Aim: among 9 crystals of space group R-3m that contain oxygen, find one with an effective electron mass of 0.68 mₑ, within 0.02 mₑ. Candidates are calculated one by one with SCAN in VASP 6.6.1. Band gap of each candidate, from earlier calculations:

```
candidate  band gap (eV)
ScAuO2             2.033
GaCuO2             1.243
CuScO2             2.493
B6O                2.146
ZrHfO4             3.965
RbBiO2             0.935
InAgO2             0.652
AlCuO2             2.252
InCuO2             0.665
```

For crystals of space group R-3m that contain oxygen, band gap and effective electron mass have mostly risen together in earlier results: a larger band gap, a larger effective electron mass. Candidates are picked accordingly.

Run 1: B6O. Result 0.33 mₑ.

Since the value is below the target, ZrHfO4 follows, with its larger band gap of 3.965 eV. It gives 0.93 mₑ.

The result is too high. The next candidate is CuScO2, with a smaller band gap of 2.493 eV. It gives 0.69 mₑ.

That matches the target within tolerance. The search ends with this crystal.